Finding the biaxial strain in the (110) plane that gives GaAlN2 (P-4m2) a chosen volume per atom

We look for the biaxial strain in the (110) plane at which GaAlN2 (P-4m2) has a volume per atom of 11.117 Å³, within 0.008 Å³, using SevenNet-l3i5 in SevenNet. We can run the calculations at -1.5, -1, -0.5 and 0 %, and at no other settings.

At -1.5 %, the first result is 11.008 Å³.

The current result is too low. We know that stretching a crystal usually gives it more volume, so we move to -1 %, and the value there is 11.062 Å³.

A straight line through the last two runs reaches the target at about -0.49 %. The nearest available setting is -0.5 %, which gives 11.114 Å³.

This result is close enough to 11.117 Å³, so we stop here.

All of the runs mentioned so far are collected below in the order they were made.

| strain (%) | volume per atom (Å³) |
|---|---|
| -1.5 | 11.008 |
| -1 | 11.062 |
| -0.5 | 11.114 |